# Crystals that contain iron screened for a given maximum zone-centre phonon frequency without LO shift

This page records a search among 13 crystals that contain iron for a maximum zone-centre phonon frequency without LO shift of 345.72 cm⁻¹, within 6.00 cm⁻¹. Each candidate is calculated in turn with HSE06 in the unnamed code.

The table below gives the known mean atomic mass of every candidate.

```
candidate           mean atomic mass (u)
Ba2TaFeO6 (Fm-3m)                     61
FeCo (CsCl type)                      57
V2FeW (Heusler)                       85
FeNi3 (Cu3Au type)                    58
InFe (P6/mmm)                         85
Nb2Fe3Mo (R-3m)                       75
Fe2NiSn (F-43m)                       72
Fe2PtSn (F-43m)                      106
FeCo2Pb (Heusler)                     95
Fe3Pt (Cu3Au type)                    91
Fe3As (P6_3/mmc)                      61
Fe2PtSi (F-43m)                       84
AlFeCo2 (Heusler)                     50
```

For crystals that contain iron, earlier results indicate that the maximum zone-centre phonon frequency without LO shift is mostly lower when the mean atomic mass is higher. This trend was applied when selecting candidates.

The first candidate is Fe2PtSi, for which 257.14 cm⁻¹ is obtained. Since the value is too low, a lower mean atomic mass is looked for. Fe2NiSn (72 u) is chosen and gives 230.03 cm⁻¹. The rule of thumb is not followed by Fe2NiSn, whose result lies further from the target. Other factors than the mean atomic mass must play a part, and the search is continued. With the result below the target, FeNi3 is calculated next, as its mean atomic mass of 58 u is lower. This yields 301.83 cm⁻¹. The value lies below the target, and a candidate with a lower mean atomic mass is taken: AlFeCo2 (50 u), which gives 349.55 cm⁻¹. The search ends with AlFeCo2, where 349.55 cm⁻¹ is found, after four runs in all.